Crystals that contain boron with a target band gap: a computational search

The aim is to find, among 9 crystals that contain boron, a crystal whose band gap equals 2.58 eV to within 0.10 eV. Candidates are evaluated successively by vdW-DF-C09 calculations with SIESTA. All calculations were performed on structures previously relaxed at the rVV10 level.

Known values of mean atomic mass for the candidates are given below.

| candidate | structure | mean atomic mass (u) |
|---|---|---|
| BN | P6_3/mmc | 12.41 |
| B2AsN | P-3m1 | 27.64 |
| B2SbN | P-3m1 | 39.35 |
| B2PN | P-3m1 | 16.65 |
| Al2BN3 | Amm2 | 17.80 |
| Al5BN6 | P-62m | 19.15 |
| B2AsN | C2/m | 27.64 |
| AlB5N6 | P-62m | 13.76 |
| BN | P-6m2 | 12.41 |

The choice of the next candidate is informed by earlier results for crystals that contain boron, in which the band gap tends to be smaller where the mean atomic mass is higher.

The first candidate is B2AsN (C2/m), with a calculated band gap of 0.00 eV. The result being too low, the search proceeds to AlB5N6, whose mean atomic mass of 13.76 u is lower. It returns 3.70 eV. Drawing a straight line through the last two points, the target corresponds to a mean atomic mass near 17.96 u. Of those left, Al2BN3 is closest at 17.80 u, and its result is 2.51 eV. This crystal is therefore the one sought, and the search ends after three runs.